Sought: which of 10 crystals that contain phosphorus has a minimum direct gap of 1.3 eV, within 0.1 eV. The minimum direct gap is calculated with HSEsol in the unnamed code, one candidate at a time. A separate r2SCAN relaxation preceded these calculations. Listed below is the mean atomic mass of each candidate, known beforehand.

| candidate | structure | mean atomic mass (u) |
|---|---|---|
| In2AsP | P3m1 | 84 |
| ZnSnP2 | P-4m2 | 62 |
| Al3InSb2P2 | R3m | 63 |
| LaMnPO | P4/nmm | 60 |
| In3As2P | P3m1 | 88 |
| Al3GaAsP3 | Pmm2 | 40 |
| In5Sb2AsP2 | Cm | 95 |
| Al3InAsP3 | Pmm2 | 45 |
| Ga2In4As3P3 | P3m1 | 76 |
| Al3BAsP3 | Pmm2 | 32 |

Earlier results for crystals that contain phosphorus show that those with a higher mean atomic mass mostly have a smaller minimum direct gap. This was used to guide the choice.

1. The first candidate is Al3InAsP3, with a minimum direct gap of 2.1 eV.
2. Above target, so the next candidate has a higher mean atomic mass: Ga2In4As3P3 at 76 u, giving 0.7 eV.
3. Linear estimate: a mean atomic mass of about 63 u. Nearest remaining candidate: Al3InSb2P2, at 63 u. Result: 1.1 eV.
4. A linear estimate from the last two results places the target near a mean atomic mass of 56 u. The closest remaining candidate, LaMnPO at 60 u, gives 1.8 eV.
5. Since the last value exceeds the target, a candidate with a higher mean atomic mass is chosen. ZnSnP2 (62 u) gives 1.3 eV.

This crystal meets the target. The search was completed in five runs.